The target is a volume per atom of 24.73 Å³ for WMoTe4 (P2_1/m), with a tolerance of 0.02 Å³. The setting varied is the strain along [100] under uniaxial stress. Each run uses PBE+D3(BJ) in VASP 6.6.1. Calculations are available only at 0, +1.5, +3 and +4.5 %.

Run 1 is at 0 % and gives 24.48 Å³.

A result that is too low calls for a change of setting. The change is chosen because stretching a crystal usually gives it more volume. +1.5 % is taken next. It yields 24.59 Å³.

A straight line through the last two runs reaches the target at about +3.4 %. The nearest available setting is +3 %. It gives 24.73 Å³.

This value is close enough to the target. The search is complete.